Selecting from crystals that contain nitrogen by minimum direct gap

Question: which of 8 crystals that contain nitrogen has a minimum direct gap of 9.30 eV, within 0.20 eV? The minimum direct gap is calculated for one candidate at a time with LAK in VASP.

Earlier calculations give the following volume per atom for the candidates.

\begin{tabular}{lrr}
\hline
candidate & structure & volume per atom (Å³) \\
\hline
CuTeCN & P6\_3mc & 24.54 \\
In4P3N & P-43m & 23.73 \\
BN & wurtzite & 5.98 \\
ScAlN2 & P3m1 & 12.64 \\
YScGaN3 & Imm2 & 12.26 \\
Si3N4 & I-43d & 9.60 \\
GaN & wurtzite & 11.78 \\
AlN & wurtzite & 10.48 \\
\hline
\end{tabular}

Guide for the search: in crystals that contain nitrogen, earlier results pair a larger volume per atom mostly with a smaller minimum direct gap. Run 1: In4P3N. Result 0.28 eV. A smaller volume per atom should raise the result. Candidate BN (5.98 Å³) gives 9.22 eV. The target was 9.30 eV, and this crystal meets it. Search stopped after two runs.